Search for a target shear modulus among crystals of space group R-3m

Among 13 crystals of space group R-3m, we searched for one with a shear modulus of 20 GPa to within 5 GPa. Each candidate was calculated in turn with PET-MAD-S 1.6 as implemented in UPET 0.3.1. Previous calculations give the mean nearest-neighbour distance of all candidates. They are summarised in the table that follows.

```
candidate,mean nearest-neighbour distance (Å)
Nb3N2,2.19
Ti5SiN8,1.95
SnPb6S7,2.98
Zn2Cu3,2.55
LiSbS2,2.72
Sr2AsBr,3.14
Zr2Hf2PC3,2.35
Ag3Au2,2.90
Zr3HfN4,2.28
Hf2Nb2CN3,2.23
Zr2HfTi2N5,2.20
GeSnS2,2.78
ZrTa4C5,2.24
```

For crystals of space group R-3m, earlier results indicate that the shear modulus is mostly lower where the mean nearest-neighbour distance is larger. The choice of candidates follows this trend.

We started with Ti5SiN8, which gave 105 GPa. To lower the result, the next candidate needed a larger mean nearest-neighbour distance. Zn2Cu3, with 2.55 Å, gave 23 GPa. The search ended with Zn2Cu3, which gave 23 GPa and met the target of 20 GPa.